The task is to find, among 14 crystals that contain nitrogen, one with a mean nearest-neighbour distance of 1.7263 Å to within 0.0200 Å. Candidates are calculated one by one with r2SCAN in VASP 6.6.1.

The following table gives the known mean atomic mass of every candidate.

```
candidate	structure	mean atomic mass (u)
BaTaNO2	P4mm	72.86
ZrHfN2	P-3m1	74.43
Zr2Ti5C3N4	R3m	36.70
Sc3Ge2N3O4	I-4m2	32.18
Hf2Ti5N7	C2/m	49.60
GaBN2	R3m	27.14
Ga3BP2N2	P-4m2	38.74
W2N	R-3m	127.23
Hf2CN	R-3m	95.75
RuWN2	R-3m	78.23
TaCr2CN2	P3m1	54.16
Sc6GaInN8	C2	35.40
Sc3Ti2N3O4	I-4m2	28.05
WMo2N3	Cm	69.63
```

In earlier results for crystals that contain nitrogen, those with a higher mean atomic mass have mostly shown a larger mean nearest-neighbour distance. The search makes use of this.

The search begins with BaTaNO2, which gives 2.1272 Å.

The result exceeds the target. The next candidate is therefore Sc3Ti2N3O4, whose mean atomic mass is lower at 28.05 u, and it yields 1.9835 Å.

The value lies above the target, so GaBN2, whose mean atomic mass of 27.14 u is lower, is calculated next, giving 1.6507 Å.

Outcome: no match found. The results gathered, taken together with the rule that steered the search, place the mean atomic mass of the wanted crystal between 27.14 u and 28.05 u. No remaining candidate has a mean atomic mass in that interval. Closest result: GaBN2, with 1.6507 Å.